Calculations with PBEsol in VASP determine the biaxial strain in its plane that brings the minimum direct gap of AlGa5Se6 (single layer) to 1.97 eV within 0.03 eV. Before these calculations, all structures were relaxed with PBE. Only the settings -1.5, -0.75, 0, +0.75 and +1.5 % are available for runs.

Run 1 at +1.5 %: 1.66 eV.

+0.75 % is tried next, as the first run, made at the outermost setting, came out too low and left settings on one side only. Result: 1.81 eV.

A straight line through the last two results points to about -0.05 %. The nearest setting, 0 %, gives 1.97 eV.

The search is complete after three runs, as this result lies within tolerance.